# Matching a required transverse speed of sound within a set of crystals that contain palladium

Search over 15 crystals that contain palladium for a transverse speed of sound of 2.438 km/s, to within 0.050 km/s. Calculations: PET-OMat-S in UPET, one crystal at a time. Mean nearest-neighbour distance for each candidate, from earlier calculations:

| candidate | mean nearest-neighbour distance (Å) |
|---|---|
| Ni3PdSiGe (P3m1) | 2.401 |
| Ni2PdPt (I-4m2) | 2.634 |
| In4NiPd (P4/mmm) | 2.729 |
| CrPdPt3 (Cm) | 2.741 |
| YNbPd (I4mm) | 2.890 |
| Pd7Sb (Fm-3m) | 2.822 |
| CoNi4Pd5 (P-6m2) | 2.626 |
| LaMg2Pd9 (R-3m) | 2.758 |
| AuPd5Sn6 (P-3m1) | 2.777 |
| PdPt3Si3Ge (Pm) | 2.452 |
| CuAuPdSn (Pmm2) | 2.772 |
| In8CoCuPd2 (I4/mmm) | 2.716 |
| InPd4Bi (P-6m2) | 2.734 |
| In4AuPd (P4/mmm) | 2.819 |
| PdRu (P4/mmm) | 2.709 |

In earlier results for crystals that contain palladium, a lower transverse speed of sound was mostly found together with a larger mean nearest-neighbour distance. This steers the choice.

Began with YNbPd and got 2.206 km/s. Since the last result is too low, tried Pd7Sb (a smaller mean nearest-neighbour distance, 2.822 Å) and got 1.830 km/s. The result for Pd7Sb runs counter to the rule and away from the target, which shows the mean nearest-neighbour distance is not all that matters. The search goes on. Going to a smaller mean nearest-neighbour distance because the value is too low: Ni2PdPt, mean nearest-neighbour distance 2.634 Å, result 2.241 km/s. The value is too low, so the next pick has a smaller mean nearest-neighbour distance. CoNi4Pd5, with 2.626 Å, gives 2.374 km/s. That is below the target. Moved to a smaller mean nearest-neighbour distance with PdPt3Si3Ge, at 2.452 Å. Result: 2.246 km/s. PdPt3Si3Ge breaks the rule of thumb, moving away from the target. So the mean nearest-neighbour distance does not settle the matter by itself. Carrying on. Result below target. Next candidate Ni3PdSiGe, whose mean nearest-neighbour distance of 2.401 Å is smaller. It gives 2.467 km/s. Match found: this is the crystal that was looked for. Search closed.